Which of 9 crystals that contain lanthanum has a volume per atom of 15.81 Å³, within 0.50 Å³? The volume per atom is calculated with PET-OMAD-S in UPET, one candidate at a time.

For guidance, the known mean atomic mass of each candidate appears in the following table.

```
candidate           mean atomic mass (u)
LaCuTeO (P4/nmm)                    86.5
La2ReO5 (I4/m)                      68.0
CaLa3 (Cu3Au type)                 114.2
La3Mg3Ga2Tl (P-6)                   92.6
La4InSi4Sn (P4/m)                   90.2
LaTl (CsCl type)                   171.6
LaH2Cl (P6/mmm)                     44.1
Ba2LaTaO6 (C2/m)                    69.1
LaMg3 (Fm-3m)                       53.0
```

Earlier results for crystals that contain lanthanum show that those with a higher mean atomic mass mostly have a larger volume per atom. This guides the choice.

Starting with La2ReO5 gives 15.17 Å³.

Too low. Turning to a higher mean atomic mass, the next candidate is Ba2LaTaO6 (69.1 u), which gives 16.11 Å³.

This crystal is the one sought, matching 15.81 Å³. The search ends after two runs.